### Looking through crystals of space group P4/mmm for a given maximum zone-centre phonon frequency without LO shift

Among 9 crystals of space group P4/mmm, which one has a maximum zone-centre phonon frequency without LO shift of 268.18 cm⁻¹ to within 20.00 cm⁻¹? We calculate the maximum zone-centre phonon frequency without LO shift with PBEsol in Quantum ESPRESSO, taking one candidate at a time.

As a starting point, earlier calculations supply the volume per atom of each candidate, summarised below.

```
candidate  volume per atom (Å³)
SrCaPBr                  27.412
NaLiTa2O6                12.225
HfTiC2                   11.177
ScGaN2                   10.427
ScAlN2                    9.921
Ti2GaCu                  14.384
ScInN2                   11.876
AgMo3                    15.705
Al5Ni                    14.688
```

The search is guided by a trend seen in earlier results for crystals of space group P4/mmm, namely that those with a larger volume per atom mostly have a lower maximum zone-centre phonon frequency without LO shift. For ScInN2, the first candidate, the calculation yields 506.63 cm⁻¹. We are above the target, so a crystal with a larger volume per atom comes next. For Al5Ni, with 14.688 Å³, the value is 314.96 cm⁻¹. Drawing a straight line through the last two results, we expect the target near a volume per atom of 15.374 Å³. The closest remaining candidate is AgMo3 (15.705 Å³), which yields 256.60 cm⁻¹. This crystal therefore meets the target of 268.18 cm⁻¹ within the tolerance, and the search ends after three runs.